# Target lattice parameter b for ZrHf3O8 (Cmmm): search over pressure

The aim is to find the pressure at which the lattice parameter b of ZrHf3O8 (Cmmm) reaches 10.0355 Å, within 0.0100 Å. This is determined by calculations with PBEsol in VASP. Calculations are available only at the following settings: 0, 5, 10 and 15 GPa.

Starting at 0 GPa, the calculation returns 10.0639 Å.

It is known that pressure usually shortens the lattice parameters. As the value was too high, the search moved to 5 GPa, and the result was 10.0038 Å.

The target of 10.0355 Å falls between the results for 0 GPa and 5 GPa, which are neighbouring settings. Both results miss it by more than the tolerance. The nearest is 0 GPa, which gives 10.0639 Å. On a straight line between the two, the target corresponds to roughly 2.4 GPa.